# A crystal with the wanted change in volume per atom among tungsten-doped crystals that contain oxygen

Among 13 tungsten-doped crystals that contain oxygen, I'm looking for one whose change in volume per atom comes to −0.7 %, within 0.1 %. Method: PBEsol in the unnamed plane-wave code, one candidate per run. We already have the distance to the site's neighbours for all candidates from earlier calculations:

```
candidate  crystal structure                                                              defect  mean distance to neighbours (Å)
Si2N2O                Cmc2_1                                           W-doped, cell of 60 atoms                            1.938
LaVO4                 P2_1/c                                           W-doped, cell of 24 atoms                            1.821
KNbO3                   Amm2                                           W-doped, cell of 30 atoms                            1.938
Nb2O5                   Pbam                                           W-doped, cell of 28 atoms                            1.868
Sr2ZnMoO6               I4/m                                           W-doped, cell of 40 atoms                            1.917
ZrO2                  P2_1/c                                           W-doped, cell of 24 atoms                            2.092
HfO2                P4_2/nmc                                           W-doped, cell of 48 atoms                            2.021
CaMoO4                I4_1/a                                           W-doped, cell of 48 atoms                            1.792
TaNbO5                  Amm2  W-doped, +2.4% biaxial strain in the (001) plane, cell of 28 atoms                            1.951
Na2MoO4               spinel                                           W-doped, cell of 28 atoms                            1.787
AgMo2BiO8                I-4                                           W-doped, cell of 24 atoms                            1.795
Sr2TiO4               I4/mmm                                           W-doped, cell of 63 atoms                            1.937
Li5TaO5                 C2/m                                           W-doped, cell of 66 atoms                            1.968
```

Earlier results for tungsten-doped crystals that contain oxygen show that those with a larger distance to the site's neighbours mostly have a smaller change in volume per atom. That guides which candidate to try. The first run is for W-doped TaNbO5: −0.3 %. The result is above the target, so the next candidate should have a larger distance to the site's neighbours. W-doped Li5TaO5 has 1.968 Å and comes out at −0.3 %. That's too high, so next is a crystal with a larger distance to the site's neighbours: W-doped HfO2, at 2.021 Å. It gives −0.7 %. This result fits, so this crystal is the answer and the search ends.